## Finding the biaxial strain in the (0001) plane at which In4Se3S (P3m1) reaches a target mean nearest-neighbour distance

Here is how I found the biaxial strain in the (0001) plane at which In4Se3S (P3m1) has a mean nearest-neighbour distance of 2.624 Å, to within 0.002 Å. All runs were done with PBE+D3(BJ) in VASP 6.6.1. Bear in mind that the calculations can be set up at -2, -1, 0, +1 and +2 % and at no other settings.

At 0 %, the first calculation came out at 2.630 Å. The value so far was too high, and since stretching a crystal usually moves its atoms apart, the next setting had to lie on the side that corrects this. I chose -2 %, which gave 2.612 Å. The last two runs, joined by a straight line, point to about -0.7 %. I ran the nearest setting available, -1 %, which came out at 2.621 Å. No setting reached the target in the end. -1 % and 0 % are neighbours among the available settings, and 2.624 Å lies between their results, yet neither result falls within the tolerance. The closer of the two is -1 %, with 2.621 Å, and a straight line between them reaches the target at about -0.7 %.